Exercise: the pressure that gives PdTe2 (CdI2 type) a chosen melting point

Exercise: at which pressure does the melting point of PdTe2 (CdI2 type) reach 1112.3 K, within 20.0 K? Calculations with r2SCAN in VASP answer this. A machine-learned potential gave a first melting point, which was then corrected to r2SCAN. We may compute the crystal at 0, 2, 4 and 8 GPa and at no other setting.

At 0 GPa, the first run gives 890.6 K. The first run, at an end of the range, falls short, so the remaining candidates all lie on one side of it. The next, 2 GPa, yields 1047.3 K. Still short of the target in the right direction, we move further to 8 GPa. It yields 1213.0 K. The last two runs, joined by a straight line, meet the target at about 4.4 GPa. At 4 GPa, the nearest setting, the result is 1125.4 K. This lies within the tolerance, so the search ends after four runs.